Screening crystals that contain gallium for a target band gap

Out of 16 crystals that contain gallium, I wanted one whose band gap came to 2.86 eV within 0.10 eV. I ran rSCAN calculations in VASP, one candidate after another.

The mean atomic mass of each candidate was already known and is listed below.

| candidate | mean atomic mass (u) |
|---|---|
| Al3Ga3In2N8 (Pm) | 39.49 |
| Li2AlGaO4 (Pmn2_1) | 21.82 |
| Ga2SbAs3 (P3m1) | 81.00 |
| Nb3Ga (Pm-3n) | 87.11 |
| Sc2GaInO6 (P-6m2) | 37.04 |
| Li2GaAu (F-43m) | 70.14 |
| GaIn2P3 (P3m1) | 65.38 |
| Sc3GaN4 (Pmmm) | 32.58 |
| Al2GaAsP2 (Imm2) | 43.43 |
| Ga3AsN4 (P3m1) | 42.51 |
| Ga5AsP4 (I-4m2) | 54.74 |
| Mg2GaTl (F-43m) | 80.68 |
| Al2GaInSb4 (R3m) | 90.69 |
| LiGaS2 (I-42d) | 35.20 |
| GaPt2 (P-62m) | 153.29 |
| AlGa2P3 (Imm2) | 43.23 |

For crystals that contain gallium, a higher mean atomic mass had mostly gone with a smaller band gap in earlier results. I chose candidates with that in mind.

My first pick was Al2GaAsP2, with a result of 1.77 eV.

That was too low, so I took a crystal with a lower mean atomic mass next: Li2AlGaO4, with a mean atomic mass of 21.82 u. It gave 4.50 eV.

A straight line through the last two results put the target at a mean atomic mass of about 34.80 u. Of the crystals left, LiGaS2 came nearest (35.20 u), and it gave 3.61 eV.

The last two points, on a straight line, pointed to a mean atomic mass of about 46.48 u. Among the remaining crystals, AlGa2P3 with 43.23 u was closest. It gave 1.91 eV.

Joining the last two results with a straight line gave about 38.74 u for the mean atomic mass needed. I picked Al3Ga3In2N8 (39.49 u), the nearest one left, and got 1.50 eV.

The step to Al3Ga3In2N8 led away from the target, against expectation, so the mean atomic mass did not tell the whole story. The search continued. Since the value was too low, I went for Sc2GaInO6, with a lower mean atomic mass of 37.04 u. It came out at 2.92 eV.

That matched the target of 2.86 eV within the tolerance, which made this crystal the answer.